# Pressure as a means of setting the minimum optical phonon frequency of Al2Ru (I4/mmm)

Calculations with PBEsol in SIESTA are used to locate the pressure at which the minimum optical phonon frequency of Al2Ru (I4/mmm) reaches 269.2 cm⁻¹ to within 2.0 cm⁻¹. Runs are limited to 0, 4, 8 and 12 GPa, and no intermediate settings are available.

Starting at 0 GPa, we obtain 258.3 cm⁻¹.

A value that is too low at the outermost setting leaves only one direction for the search. The next run therefore used 4 GPa, and the value obtained was 270.3 cm⁻¹.

With this, the target of 269.2 cm⁻¹ is met within the tolerance, and the search stops here.